Adjusting biaxial strain in the (100) plane to reach a target volume per atom for Al4Ni4CuIr (Cm)

The aim is to find the biaxial strain in the (100) plane at which the volume per atom of Al4Ni4CuIr (Cm) reaches 12.096 Å³, within 0.040 Å³. This is determined with PET-OMat-S calculations in UPET. Runs are available at -3, -1.5, 0, +1.5 and +3 % and at no intermediate or further settings.

The first calculation is done at 0 % and gives 12.315 Å³. Because stretching a crystal usually gives it more volume, a value that is too high indicates which side to search. The next setting was -3 %, and the result was 11.925 Å³. A linear estimate from the last two results gives about -1.7 %. The closest setting that can be used is -1.5 %, and it gives 12.122 Å³. This meets the target within the tolerance. The search stops here, with three runs made in total.

The table below lists all runs described above in the order in which they were carried out.

```
strain (%)	volume per atom (Å³)
0	12.315
-3	11.925
-1.5	12.122
```